MoSi2 (I4/mmm): the pressure required for a given mean nearest-neighbour distance

Calculations with LDA in ABINIT 10.8.3 were used to find the pressure at which MoSi2 (I4/mmm) has a mean nearest-neighbour distance of 2.557 Å, within 0.002 Å. Runs can only be carried out at the following settings: 0, 5, 10 and 15 GPa.

The search was started at 0 GPa, where 2.570 Å was obtained. It is known that pressure usually brings the atoms closer together. With the current value too high, the search was therefore moved to 10 GPa, where 2.545 Å was found. A linear estimate from the last two runs puts the target at about 5.2 GPa, so the nearest setting available, 5 GPa, was used next. It gave 2.557 Å. The target is met at 5 GPa, where 2.557 Å was obtained. Three runs were needed in all.

Below, each of the runs is listed in the order in which it was done.

| pressure (GPa) | mean nearest-neighbour distance (Å) |
|---|---|
| 0 | 2.570 |
| 10 | 2.545 |
| 5 | 2.557 |